# Finding the strain along [11-20] under uniaxial stress that gives BN (P6_3/mmc) a chosen band gap

Calculations with rev-vdW-DF2 in VASP are used to find the strain along [11-20] under uniaxial stress at which BN (P6_3/mmc) has a band gap of 3.420 eV. A deviation of up to 0.005 eV is accepted. The search is limited to the settings 0, +1, +2 and +3 %, since runs are possible there and nowhere else.

Starting at +3 %, the calculation gives 3.376 eV. The result of the first run, taken at an end of the available settings, is too low. This leaves the settings on one side only. With +1 %, the calculation gives 3.454 eV. A straight line through the last two runs reaches the target at about +1.9 %. The nearest available setting is +2 %, which gives 3.419 eV. This is within the tolerance. The search is complete.